The aim is to find the biaxial strain in the (001) plane at which the band gap of Na3ScF6 (P2_1/c) reaches 7.006 eV, within 0.010 eV. This is determined by calculations with PBEsol in VASP 6.6.1. Calculations are available only at the following settings: -2, -1, 0, +1 and +2 %.

At 0 %, the first run yields 6.934 eV. The value is too low. One run does not indicate the direction, so a second run follows at +1 %, giving 6.849 eV. The linear estimate from the last two runs is about −0.8 %. The run is made at −1 %, the nearest available setting, and gives 7.002 eV. This meets the target within the tolerance. In total, three runs were needed.